Searching among crystals of space group P6/mmm for a crystal with a target transverse speed of sound

Out of 12 crystals of space group P6/mmm we seek one whose transverse speed of sound is 2.6 km/s to within 0.1 km/s, computing the transverse speed of sound for one candidate at a time with PET-OMat-S in UPET 0.3.1. The following values of volume per atom come from earlier calculations on the candidates.

| candidate | volume per atom (Å³) |
|---|---|
| FeNiGe2 | 14.365 |
| YMn2Al3 | 17.306 |
| Zr | 23.168 |
| LaOs3Sn2 | 20.362 |
| VB2 | 7.862 |
| NbB2 | 9.349 |
| WO3 | 15.653 |
| TaFe6Si6 | 12.043 |
| TaB2 | 9.215 |
| YGa2 | 21.136 |
| LaPd2Ge3 | 19.368 |
| YAl3Ag2 | 19.284 |

In earlier results for crystals of space group P6/mmm, those with a larger volume per atom mostly had a lower transverse speed of sound. This trend is used to decide which candidate to try next.

Candidate 1 is YMn2Al3, giving 3.5 km/s. The result lies above the target, which points to a larger volume per atom. The next candidate is YGa2, with 21.136 Å³, and it gives 2.9 km/s. A straight line through the last two results puts the target at a volume per atom of about 23.051 Å³. Of the remaining candidates, Zr comes nearest (23.168 Å³), and it gives 2.6 km/s. With this the search is complete. This crystal meets the target of 2.6 km/s within the tolerance.